The question here is which of 9 crystals of space group P6_3/mcm has a volume per atom of 53.9 Å³, within 1.0 Å³. The volume per atom is calculated with PBE+D3(BJ) in GPAW 26.7.0, for one candidate at a time. The table below lists the mean atomic mass, already known, for each of the candidates.

```
candidate  mean atomic mass (u)
HfCl3                      71.2
Ba3B                      105.7
TiBr3                      71.9
RuBr3                      85.2
Ba3C                      106.0
ZrCl3                      49.4
Ba3Ge                     121.2
Ba3Si                     110.0
MoBr3                      83.9
```

Earlier results for crystals of space group P6_3/mcm show that those with a higher mean atomic mass mostly have a larger volume per atom as well, and this guides the choice among the candidates.

A first calculation, for HfCl3, gives 25.4 Å³. Since the result falls short of the target, we turn to a higher mean atomic mass and take Ba3Ge, with 121.2 u, which gives 53.3 Å³. With this value inside the tolerance, the crystal in question has been found.